This section looks for a crystal among 8 crystals that contain sulfur whose shear modulus is 35 GPa, give or take 1 GPa. Candidates are calculated one by one with Stillinger-Weber in LAMMPS 22 Jul 2025. Each candidate's volume per atom has been calculated before, and the values are gathered here.

```
candidate   structure  volume per atom (Å³)
Zn3CdTe3S        Pmm2                27.317
Hg6SeS5         P-4m2                25.603
Cd4Te2SeS        Amm2                29.933
Cd4Te2SeS          Pm                29.928
Zn3Hg3Te5S       P3m1                29.146
Cd5Hg2S7          R3m                24.919
Cd3HgTe3S         R3m                31.472
Zn6Te2SeS3       P3m1                23.287
```

Looking at earlier results for crystals that contain sulfur, a larger volume per atom usually comes with a lower shear modulus. The search makes use of this. The search opens with Cd3HgTe3S, and its shear modulus is 21 GPa. With the result below the target, we try Hg6SeS5, whose volume per atom of 25.603 Å³ is smaller. Its result is 23 GPa. The value falls short, so we move to Zn6Te2SeS3, with a smaller volume per atom of 23.287 Å³, and obtain 35 GPa. That makes it the crystal the search was after, and it ends after three runs.